The aim is to find the biaxial strain in the (100) plane at which SiGe (C2/m) has a mean nearest-neighbour distance of 2.372 Å, to within 0.001 Å. Each run uses Tersoff in LAMMPS. Results can be obtained at -1.5, -0.75, 0, +0.75 and +1.5 %, but not at intermediate settings.

Run one is made at 0 % and gives 2.379 Å. The value so far is too high. Since stretching a crystal usually moves its atoms apart, the next setting is -0.75 %. It gives 2.372 Å. This is within the tolerance, and the search ends.